# Dependence of the in-plane stress of CsPbBr3 (cubic perovskite) on the biaxial strain in the (111) plane

This section determines the biaxial strain in the (111) plane that brings the in-plane stress of CsPbBr3 (cubic perovskite) to 0.225 GPa, to within 0.040 GPa, using AM05 as implemented in Quantum ESPRESSO 7.5. Calculations are available only at the settings -2, -1, +1 and +2 %.

The initial run is made at −1 % and gives −0.198 GPa. It is established that more stretching needs more tensile stress. Since the value so far is too low, the search moved to +2 %, where the calculation gave 0.401 GPa.

A straight line fitted to the previous two runs crosses the target at about +1.1 %. The next calculation uses the closest available setting, +1 %, and yields 0.199 GPa. That result is within the tolerance, and the search is complete after three runs.